**A crystal with a chosen Fermi velocity among crystals that contain manganese**

Here is how I searched the 11 crystals that contain manganese for one with a Fermi velocity of 1.1 ×10⁵ m/s, to within 0.2 ×10⁵ m/s. Each Fermi velocity was calculated separately with LDA in Quantum ESPRESSO. The geometries come from an earlier relaxation with PBEsol, not from these calculations. The table below lists the mean atomic mass of each candidate, which was already known.

| candidate | mean atomic mass (u) |
|---|---|
| MnNi2Sb (Heusler) | 74 |
| MnAlCo2 (Heusler) | 50 |
| MnFeCoNi (Pmmm) | 57 |
| MnCo2 (CdI2 type) | 58 |
| MnPt2Sb (Heusler) | 142 |
| MnCo (CsCl type) | 57 |
| Mn2FeCo (P4/mmm) | 56 |
| Mn2NiPt (P4/mmm) | 91 |
| MnPd2Sb (Heusler) | 97 |
| MnAlPt2 (Heusler) | 118 |
| MnAlFe2 (Heusler) | 48 |

Earlier results for crystals that contain manganese show that those with a higher mean atomic mass mostly have a higher Fermi velocity, and I used this to guide the choice.

For MnPd2Sb, the first one I calculated, the result was 5.2 ×10⁵ m/s. Being too high, the result pointed to a crystal with a lower mean atomic mass. That was MnAlFe2, at 48 u, with a result of 1.1 ×10⁵ m/s. That matches 1.1 ×10⁵ m/s, so this crystal is the one the search was after.